Using Quantum ESPRESSO 7.5 at the PBEsol level, we searched for the thickness of a film with (10-10) faces giving ZnTe (wurtzite) a minimum direct gap of 1.664 eV, within 0.030 eV. The settings open to us are limited to 3.7, 7.4, 11.1 and 14.8 Å.

We started at 3.7 Å, which gives 2.221 eV. Starting from an extreme setting gave a value above the target. That leaves only the settings on one side, and 7.4 Å comes next, at 1.768 eV. That step went the right way but not far enough, so we moved on to 11.1 Å, which gives 1.674 eV. That falls within the tolerance, which ends the search after three runs.